Using UPET at the PET-OMat-S level, I search 14 crystals of space group P6_3mc for a mean nearest-neighbour distance of 2.7079 Å, with a tolerance of 0.0400 Å, calculating one candidate at a time. Below, the candidates are listed with their mean atomic mass, which is already known.

| candidate | mean atomic mass (u) |
|---|---|
| In5C3N | 69.35 |
| SiGe | 50.36 |
| CdCu2O3 | 47.92 |
| ZnPbTe2 | 131.94 |
| Al5C3N | 20.55 |
| Al2GaN3 | 27.62 |
| TaBC2 | 53.95 |
| KMgAs | 46.11 |
| ZnCdSe2 | 83.93 |
| MgTe | 75.95 |
| Zr3SiC4 | 43.73 |
| HfCuSn | 120.25 |
| GeSnC2 | 53.84 |
| SiPb3 | 162.42 |

For crystals of space group P6_3mc, earlier results indicate that the mean nearest-neighbour distance is mostly larger where the mean atomic mass is higher. This guides my choice. I start with Al2GaN3, whose mean nearest-neighbour distance comes out as 1.9154 Å. Too low. A crystal with a higher mean atomic mass comes next, namely HfCuSn at 120.25 u, which gives 2.7076 Å. This crystal matches the target of 2.7079 Å within the tolerance, so it is the one I was looking for. The search took two runs.